# Selection of crystals of space group R-3c by band gap

Starting from 10 crystals of space group R-3c, candidates were calculated one by one with LDA in ABINIT 10.8.3 to find one with a band gap of 7.66 eV, within 0.20 eV. The structures used here had first been relaxed with PBEsol.

Each candidate's mean atomic mass was known beforehand, as listed here.

```
candidate,mean atomic mass (u)
Sc2O3,27.58
LiAsO3,25.97
InF3,42.95
GaF3,31.68
SrSnO3,50.87
YAlS3,42.41
ScF3,25.49
In2O3,55.53
In2Se3,93.31
AlF3,20.99
```

Candidates were chosen using a trend seen in earlier results for crystals of space group R-3c, where a higher mean atomic mass mostly came with a smaller band gap. GaF3 was taken as the first candidate. Its band gap was 4.86 eV. The value fell short of the target, so the search moved to a lower mean atomic mass, taking AlF3 (20.99 u). It gave 7.66 eV. This was the crystal that had been looked for, and the search ended after two runs.